# Choice of biaxial strain in the (100) plane for a target mean nearest-neighbour distance in Al3GaSb3As (Cm)

We look for the biaxial strain in the (100) plane at which Al3GaSb3As (Cm) has a mean nearest-neighbour distance of 2.541 Å, within 0.002 Å. The runs use LDA in SIESTA. The set of settings for which results can be obtained is limited to -2, -1, 0, +1 and +2 %.

First run: -2 %, result 2.530 Å.
With the value too low, the next setting is chosen on the side indicated by physics: stretching a crystal usually moves its atoms apart. This gives -1 %, with the result 2.542 Å.
This meets the target 2.541 Å within the tolerance. The search ends, having taken two runs.
Interpolation places exactly 2.541 Å at roughly -1.08 %.